**Finding the biaxial strain in the (11-20) plane for a target density in SiC (P6_3mc)**

Target: a density of 3.35 g/cm³ ± 0.01 g/cm³ for SiC (P6_3mc), by adjusting the biaxial strain in the (11-20) plane. Calculations: PBEsol, the unnamed code. Settings available for runs: -2.4, -1.2, 0, +1.2 and +2.4 %. Intermediate values are not covered.

The search begins at +2.4 %, with a result of 3.09 g/cm³.

Stretching a crystal usually lowers its density. With the value so far too low, the search continues at 0 %, which yields 3.22 g/cm³.

A straight line through the two latest runs hits the target near -2.4 %, so the next run is at -2.4 %. It gives 3.35 g/cm³.

With this result inside the tolerance, the search is complete.